Objective: a volume per atom of 23.574 Å³ ± 0.020 Å³ for TiPbSe2S2 (P3m1), reached by adjusting the biaxial strain in the (0001) plane. Method: rev-vdW-DF2, run in CP2K. Calculations are restricted to the settings -0.75, 0, +0.75 and +1.5 %.

A first run at 0 % gives a value of 23.744 Å³. The result so far is too high, and stretching a crystal usually gives it more volume. On that basis the search continues with -0.75 %, which returns 23.570 Å³. That meets the target of 23.574 Å³ within the set tolerance, so no further runs are needed.